Consider GaMo3 (Pm-3n). Calculations with PET-OMat-S in UPET are used to find the strain along [001] under uniaxial stress at which its density equals 9.817 g/cm³, to within 0.008 g/cm³. Only the settings -1.5, -0.75, 0, +0.75 and +1.5 % are open to calculation, so the search proceeds over this list alone.

Our first run is made at 0 %, and it gives 9.741 g/cm³. At this stage the value is too low. It is known that stretching a crystal usually lowers its density, and so the setting −1.5 % should bring the value closer to the target. The run gives 9.818 g/cm³. The result lies within the tolerance, and the search for 9.817 g/cm³ is complete after two runs.